# Which of the crystals of space group P-6 that contain arsenic has the wanted lattice parameter c

Among 14 crystals of space group P-6 that contain arsenic, we look for one whose lattice parameter c is 3.72 Å, to within 0.02 Å. Each candidate is calculated separately with PBE+U, using VASP 6.6.1.

The table below lists the mean atomic mass of each candidate, which is already known.

| candidate | mean atomic mass (u) |
|---|---|
| Gd2Mn12As7 | 71 |
| Eu2Co3Cu9As7 | 75 |
| Gd5Ni9As4P3 | 81 |
| Eu2Fe12As4P3 | 65 |
| Gd2Ni12As7 | 73 |
| Eu2Ag12As7 | 101 |
| Eu2Co3Ni9As7 | 73 |
| Gd2Mn9Cr3As7 | 71 |
| EuTmCo12As7 | 74 |
| Eu2Mn9Ru3As7 | 77 |
| Eu2Ni12As4P3 | 67 |
| Gd2Mn12As3P4 | 63 |
| EuScCu12As7 | 71 |
| Gd5Ni6Pd3As7 | 94 |

To choose among the candidates, we use a trend seen in earlier results for crystals of space group P-6 that contain arsenic: those with a higher mean atomic mass mostly show a larger lattice parameter c.

The first candidate is Eu2Ag12As7, and its lattice parameter c comes out as 4.30 Å.

We are above the target, and a crystal with a lower mean atomic mass comes next: Gd2Mn12As7, at 71 u. Its result is 3.66 Å.

From a linear estimate based on the last two runs, the target should lie at a mean atomic mass near 74 u. The closest candidate left is EuTmCo12As7, with 74 u. Its result is 3.73 Å.

The result lies within the tolerance, which makes this the crystal sought. No further candidates need to be checked.